**Picking, from crystals of space group I-42d, a crystal with a chosen band gap**

Using VASP and r2SCAN, the band gap of 11 crystals of space group I-42d is calculated candidate by candidate until one reaches 4.15 eV within 0.20 eV. Structural relaxation was not part of these runs: it had been done before with PBE. Already available for each candidate is its mean atomic mass, as listed here.

| candidate | mean atomic mass (u) |
|---|---|
| GaInN2 | 53.1 |
| SiS2 | 30.7 |
| ScCuSe2 | 66.6 |
| LiAlS2 | 24.5 |
| HgCl2 | 90.5 |
| InCuSe2 | 84.1 |
| AlCuS2 | 38.7 |
| ZnCl2 | 45.4 |
| MgHfN2 | 57.7 |
| CuPbP2 | 83.2 |
| CuInS2 | 60.6 |

Earlier results for crystals of space group I-42d show that those with a higher mean atomic mass mostly have a smaller band gap. This guides the choice of the next candidate.

1. We begin with AlCuS2 and obtain 2.12 eV.
2. As the value falls short of the target, the next candidate should have a lower mean atomic mass. This is LiAlS2, at 24.5 u, which gives 4.05 eV.

That result matches the target of 4.15 eV, and the search stops after two runs.